Crystals of space group R3m that contain sulfur with a chosen density

Target: a density of 6.58 g/cm³, within 0.20 g/cm³. Candidates: 13 crystals of space group R3m that contain sulfur. Method: r2SCAN in VASP, one calculation at a time. For each candidate the mean atomic mass is available in advance:

```json
[
  {"candidate": "ZnAlSbS", "mean atomic mass (u)": 61.5},
  {"candidate": "Cd5Se4S", "mean atomic mass (u)": 91.0},
  {"candidate": "Cd2SnPb2S5", "mean atomic mass (u)": 91.8},
  {"candidate": "YInS2", "mean atomic mass (u)": 67.0},
  {"candidate": "AgAuSeS", "mean atomic mass (u)": 104.0},
  {"candidate": "Zn3CdHgS5", "mean atomic mass (u)": 66.9},
  {"candidate": "Re3MoTe4S4", "mean atomic mass (u)": 107.8},
  {"candidate": "ZnAlPS", "mean atomic mass (u)": 38.8},
  {"candidate": "NbRe3Te4S4", "mean atomic mass (u)": 107.5},
  {"candidate": "ZnGa4As4S", "mean atomic mass (u)": 67.6},
  {"candidate": "NaMoSO", "mean atomic mass (u)": 41.7},
  {"candidate": "Mg5Se2S3", "mean atomic mass (u)": 37.6},
  {"candidate": "ZnAlAsS", "mean atomic mass (u)": 49.8}
]
```

Among crystals of space group R3m that contain sulfur, earlier results link the two properties. When the mean atomic mass is higher, the density is mostly higher. The choice follows this. NaMoSO is calculated first. It gives 5.09 g/cm³. The result is below the target. So the next pick is Zn3CdHgS5, with a higher mean atomic mass of 66.9 u. It gives 5.08 g/cm³. Zn3CdHgS5 breaks the rule of thumb. Its result lies further from the target. Other factors besides the mean atomic mass matter. The search continues. Since the result is too low, the next candidate has a higher mean atomic mass. This is Cd5Se4S, with 91.0 u. Its result: 5.36 g/cm³. The last result is too low. So a crystal with a higher mean atomic mass is next: Re3MoTe4S4, with 107.8 u. It gives 8.17 g/cm³. By a linear estimate the target lies at a mean atomic mass near 98.3 u. Among those left, AgAuSeS is closest (104.0 u). Its result: 7.23 g/cm³. Too high. Next comes a crystal with a lower mean atomic mass, Cd2SnPb2S5 (91.8 u). Result: 6.47 g/cm³. The result is within the tolerance. The search ends with this crystal.